## Which pressure gives TiSn3Se6S2 (P3m1) the wanted mean nearest-neighbour distance

Here is how I found the pressure at which TiSn3Se6S2 (P3m1) has a mean nearest-neighbour distance of 2.6156 Å, to within 0.0010 Å. All runs were done with LDA in SIESTA. Runs are possible only at 0, 1.5, 3 and 4.5 GPa, so that is the set of settings to choose from.

The first setting was 0 GPa, with a result of 2.6346 Å. The value so far was too high, and since pressure usually brings the atoms closer together, the next setting had to lie on the side that corrects this. I chose 1.5 GPa, which gave 2.6252 Å.

A straight line through the last two runs reaches the target at about 3.0 GPa, and the nearest setting available is 3 GPa, which gave 2.6163 Å. Since this lies within the tolerance, the search was complete after three runs.